For NbTl3Se4 (I-43m), the task is to tune the biaxial strain in the (110) plane until the density is 6.493 g/cm³, within 0.005 g/cm³. Each setting is calculated with SevenNet-0 in SevenNet. The calculations can be done at -2, -1, 0, +1 and +2 % and at no other settings.

Our first calculation was done at +1 %. It gives 6.517 g/cm³. Our current value was too high. Physics helps here: stretching a crystal usually lowers its density. That fixes the side of the next setting, +2 %, and the run there gave 6.494 g/cm³. The value is within the tolerance, and we stopped the search at this point, after two runs in total.